For AlGaIn2O6 (P-6m2), the aim is a density of 6.460 g/cm³ within 0.006 g/cm³. The strain along [11-20] under uniaxial stress is varied, and each setting is calculated with LDA in the unnamed plane-wave code. The calculations are restricted to the following settings: -3, -1.5, 0, +1.5 and +3 %.

The first run, at 0 %, gives 6.428 g/cm³. With the value too low, the choice of the next setting follows from the fact that stretching a crystal usually lowers its density. Accordingly, -1.5 % is tried next, and it yields 6.460 g/cm³. The search is therefore complete after two runs.